We ask what strain along [001] under uniaxial stress brings the band gap of GaInN2 (P-4m2) to 0.46 eV, allowing a deviation of 0.01 eV. The answer is sought through calculations with LDA in SIESTA. Runs are possible at no settings other than 0, +1.5, +3 and +4.5 %, so the question can be answered only to within the spacing of this set.

The search opens with a run at 0 %, which gives 0.51 eV. The search began at an end of the available settings, where the result proved too high. With every remaining option on the opposite side, the natural next step was +1.5 %, and it produced 0.46 eV. With this value inside the tolerance, the search comes to an end.